This search covers 14 crystals that contain iron. The target volume per atom is 9.07 Å³, within 0.20 Å³. Candidates are calculated one after the other with PBEsol in GPAW.

The candidates, with their known mean atomic mass:

```
candidate,structure,mean atomic mass (u)
FeCo,R-3m,57.39
Fe2PdPt,I4/mmm,103.30
Ga3Fe,P4_2/mnm,66.25
Ba2TaFeO6,P4/mmm,60.74
MgFePbH6,F-43m,32.60
FeNi2Si,Heusler,50.33
ScHfFe4,F-43m,74.47
FeNi,I4_1/amd,57.27
Fe2CoPd,Cmcm,69.26
FeGe,zinc blende,64.24
FePt3,Cu3Au type,160.27
Fe2HgS4,spinel,62.93
Fe6Si3Ge2Sn,P3m1,56.94
FeCo2Si,Heusler,50.45
```

Earlier results for crystals that contain iron show a trend. Those with a higher mean atomic mass mostly have a larger volume per atom. This guides the choice of candidates.

Run 1 is for FePt3. It gives 14.41 Å³. The last result is too high, so the search moves to a lower mean atomic mass. Fe2PdPt (103.30 u) gives 13.37 Å³. Above the target. Next candidate: Fe6Si3Ge2Sn, with a lower mean atomic mass of 56.94 u. Result: 13.67 Å³. This step went away from the target, although the rule of thumb said otherwise. So the mean atomic mass does not explain everything. Fe6Si3Ge2Sn is set aside, and the search continues. Since the value is too high, we pick MgFePbH6, whose mean atomic mass is lower at 32.60 u. The calculation gives 9.10 Å³. This is the crystal we were looking for. No further candidate is needed.